The question is which biaxial strain in the (0001) plane gives FeSe (NiAs type) a maximum atomic spin moment of 2.370 μB, allowing a deviation of 0.010 μB. I answer it with VASP, at the revTPSS level. Before these calculations I relaxed the crystal structures with a different method, PBE. I can only run calculations at the following settings: -1.5, -0.75, 0, +0.75 and +1.5 %.

Beginning with 0 %, I get 2.426 μB. Too high. To find the direction I need a second point, and at +1.5 % I obtain 2.524 μB. Drawing a straight line through the two latest results, I expect the target at roughly −0.86 %. The nearest setting I can use is −0.75 %. It gives 2.372 μB. This is within the tolerance, so I stop here.